## Searching crystals of space group I4/mmm for a wanted density

There are 13 crystals of space group I4/mmm to choose from. We look for one with a density of 10.4 g/cm³, within 0.3 g/cm³. The density is calculated with PBEsol in VASP, one candidate at a time.

For all candidates, the mean atomic mass is known in advance. It is listed below.

| candidate | mean atomic mass (u) |
|---|---|
| Ag | 108 |
| SrNi2As2 | 71 |
| CaC2 | 21 |
| Al2Cu | 39 |
| LaNi2As2 | 81 |
| SrC2 | 37 |
| Ti3O4 | 30 |
| NaH | 12 |
| Cu | 64 |
| SiO2 | 20 |
| BaC2 | 54 |
| LaC2 | 54 |
| S | 32 |

The choice is guided by earlier results for crystals of space group I4/mmm. In those, the mean atomic mass and the density mostly increase together. A higher mean atomic mass therefore points to a higher density.

We begin with NaH, which gives 1.2 g/cm³. The result is below the target. The next candidate should have a higher mean atomic mass. We take Ag, whose mean atomic mass is 108 u. It gives 10.6 g/cm³. The value agrees with 10.4 g/cm³ within the tolerance. So this crystal is the one we wanted.